Target: a width of the top valence band of 3.59 eV, within 0.20 eV. Candidates: 15 crystals with the zinc-blende structure. Each is calculated in turn with PBEsol in the unnamed plane-wave code. The following table gives the shortest interatomic distance of the candidates. These values come from earlier calculations.

```
candidate	shortest distance (Å)
LaN	2.40
ZnS	2.32
InP	2.54
BP	1.96
AlP	2.37
BN	1.56
KCl	3.01
CdS	2.52
CsBr	3.47
GaP	2.35
ZnSe	2.44
AlSb	2.67
MgTe	2.79
LiF	1.87
BeS	2.10
```

Guide for the search: earlier results for crystals with the zinc-blende structure. In these, the width of the top valence band is mostly smaller where the shortest interatomic distance is larger. The search starts with CdS. The calculated width of the top valence band is 2.24 eV. Since the value is too low, ZnS follows. Its shortest interatomic distance of 2.32 Å is smaller. The calculation gives 2.86 eV. Linear estimate: shortest interatomic distance of about 2.08 Å. Nearest remaining candidate: BeS, at 2.10 Å. Result: 3.44 eV. The calculation for BeS gives 3.44 eV. The target is met after three runs.